At which pressure does the volume per atom of ZrC (rock salt) reach 12.47 Å³, within 0.05 Å³? This was determined with PBEsol calculations in VASP. Runs are restricted to 0, 5, 10, 15 and 20 GPa.

The search begins at 0 GPa, where the result is 12.74 Å³.

Because pressure lowers the volume per atom, a result that is too high points to 5 GPa as the next setting. That run gives 12.49 Å³.

With this value inside the tolerance, the search is complete.